**Target isotopically pure lattice thermal conductivity at 300 K in crystals that contain germanium**

Task: find which of 8 crystals that contain germanium has an isotopically pure lattice thermal conductivity at 300 K of 6.01 W/(m K), within 1.00 W/(m K). Isotopically pure lattice thermal conductivity at 300 K calculated one candidate at a time with PET-OMAD-S in UPET. Transverse speed of sound for each candidate, from earlier calculations:

```
candidate,structure,transverse speed of sound (km/s)
Ge11Pb3,R3m,1.866
NbRhGe,half-Heusler,2.993
ZrPtGe,half-Heusler,2.383
Mg3ZnGe2O8,R-3m,4.384
GeSe,R3m,2.149
CdGeAs2,I-42d,2.171
GeTe,R3m,2.079
Si4GeC3,P-43m,5.376
```

Previous results for crystals that contain germanium: higher transverse speed of sound, mostly higher isotopically pure lattice thermal conductivity at 300 K. Used to order the candidates. Run 1, Ge11Pb3: isotopically pure lattice thermal conductivity at 300 K 3.61 W/(m K). Below target, so higher transverse speed of sound next: GeSe, transverse speed of sound 2.149 km/s, gives 4.35 W/(m K). A line through the last two points gives transverse speed of sound near 2.784 km/s. NbRhGe, at 2.993 km/s, is nearest. Result 34.49 W/(m K). Linear estimate puts the transverse speed of sound at about 2.195 km/s, so CdGeAs2 (2.171 km/s) is next. It gives 6.15 W/(m K). This crystal fits. No further candidates checked.